This section locates, by PET-OMat-S calculations in UPET 0.3.1, the biaxial strain in the (010) plane for which the density of HfTiV2O8 (Cm) equals 5.09 g/cm³ within 0.02 g/cm³. Calculations are available only at -1.2, 0, +1.2 and +2.4 %.

The first run, at 0 %, gives 5.12 g/cm³. The value so far is too high. Since stretching a crystal usually lowers its density, the next run used +1.2 %, which gave 5.03 g/cm³. The search ends unsuccessfully: 0 % and +1.2 % are neighbours whose results enclose 5.09 g/cm³, yet both miss the tolerance. Interpolating linearly gives about +0.4 %. Of the two, 0 % is closer, at 5.12 g/cm³.